# The ionisation energy of films with (100) faces: a screening for a specified value

The question is which of 9 films with (100) faces has an ionisation energy of 5.76 eV, within 0.06 eV. The ionisation energy is calculated for one candidate at a time with HSE03 in VASP. All calculations used structures that had previously been relaxed with r2SCAN.

The table below lists the band gap of each candidate, as obtained in earlier calculations.

```
candidate        crystal structure    film  band gap (eV)
Al2Ga3As5(100)               I-4m2   4.0 Å          2.265
Cd5Te4Se(100)                I-4m2   4.5 Å          2.355
GaIn2SbAs2(100)               Imm2   8.6 Å          1.438
In5Sb3P2(100)                 Imm2   6.6 Å          0.767
Zn2AgBO4(100)                I-42m   4.7 Å          2.279
Ga3Sb2As(100)                I-4m2   8.5 Å          0.973
Sc5InN6(100)                  C2/m  14.3 Å          0.988
Sn4PbSe5(100)               I4/mmm   4.2 Å          1.576
Sc3InN4(100)                I4/mmm   9.0 Å          2.152
```

Earlier results for films with (100) faces show that those with a larger band gap mostly have a higher ionisation energy. This guides the choice of candidates.

For Ga3Sb2As(100), the first candidate, the result is 4.85 eV. Because the result lies below the target, the choice falls on a crystal with a larger band gap, namely Sn4PbSe5(100) (1.576 eV). The calculated value is 4.97 eV. To bring the result up, a candidate with a larger band gap is needed. The next calculation is for Sc3InN4(100), with a band gap of 2.152 eV, and gives 4.38 eV. The result for Sc3InN4(100) departs from the expected trend and lies further from the target. This indicates that the band gap alone does not govern the outcome. The search proceeds nonetheless. Since the value falls short of the target, the next candidate should have a larger band gap. The calculation for Cd5Te4Se(100), whose band gap is 2.355 eV, gives 5.77 eV. The crystal thus meets the target of 5.76 eV, and the search concludes.